Goal: the share of Co replaced by In that brings the lattice parameter a of CoSi (CsCl type) to 2.771 Å, within 0.004 Å. Each run is a calculation with PBEsol in the unnamed plane-wave code. For reference, the settings that can be run are 0, 3.12, 6.25 and 12.5 %. Values in between cannot be computed directly.

The run at 6.25 % comes out at 2.796 Å. Too high so far. Since a single run gives no direction, a second one follows at 12.5 %, with 2.837 Å. A linear estimate from the last two points puts the target near 2.4 %. I run at 3.12 %, the closest setting, and get 2.773 Å. That is close enough to the target of 2.771 Å, and the search stops after three runs.